This section seeks the thickness of a film with (10-10) faces that brings the minimum direct gap of MgTe (wurtzite) to 2.48 eV within 0.02 eV, using a series of PBE calculations in Quantum ESPRESSO 7.5. The set of settings at which calculations were possible is limited to 4, 8, 12 and 16 Å.

Calculated at 12 Å, the value is 2.43 eV. This value is too low. Since a single run does not indicate in which direction to proceed, a second calculation is made at 4 Å, which yields 2.84 eV. The target therefore lies between the results at 4 Å and 12 Å, and the next calculation is placed at 8 Å, between the two. It gives 2.49 eV. This value meets the target of 2.48 eV within the tolerance, so no further runs are required.